## Formation energy across crystals that contain magnesium: looking for a match

Target: a formation energy of -0.99 eV/atom, within 0.09 eV/atom, among 11 crystals that contain magnesium. Calculations are LDA in Quantum ESPRESSO 7.5, one candidate per run.

Listing the volume per atom of each candidate, taken from calculations done before:

```
candidate   structure  volume per atom (Å³)
Mg2TeSe            Cm                  28.6
La2MgGeO6         R-3                  11.3
CaMg3O8           R-3                   9.8
MgBeSe2          P3m1                  20.7
Mg4TeSe3           Cm                  26.9
MgS         NiAs type                  17.0
MgZnF4           Cmmm                  10.7
CaMg4O5          Immm                   9.9
MgZn2Se3         P3m1                  22.7
LaMg2        P6_3/mmc                  25.7
Mg4AsBr4Cl        P-6                  26.3
```

Among crystals that contain magnesium, a larger volume per atom has mostly gone with a higher formation energy in earlier results, so I let that guide the choice.

First run: CaMg4O5, with a formation energy of -3.06 eV/atom. Too low. I moved to LaMg2, whose volume per atom is larger (25.7 Å³), and got 0.01 eV/atom. By a straight line through the last two points, the target lies at a volume per atom of about 20.6 Å³. Of the candidates left, MgBeSe2 is closest with 20.7 Å³. It gives -0.92 eV/atom. MgBeSe2 meets the target with -0.92 eV/atom, after three runs.